I ask at which biaxial strain in the (010) plane the volume per atom of MgZn3O4 (Pm) reaches 11.92 Å³, within 0.01 Å³, and answer it with PET-OMAD-S calculations in UPET 0.3.1. I can only run calculations at the following settings: -0.75, 0, +0.75 and +1.5 %.

At 0 % the result is 11.83 Å³. Because stretching a crystal usually gives it more volume, a value that is too low tells me which side to search. I choose +0.75 % and obtain 11.92 Å³. This is within the tolerance, so I stop here.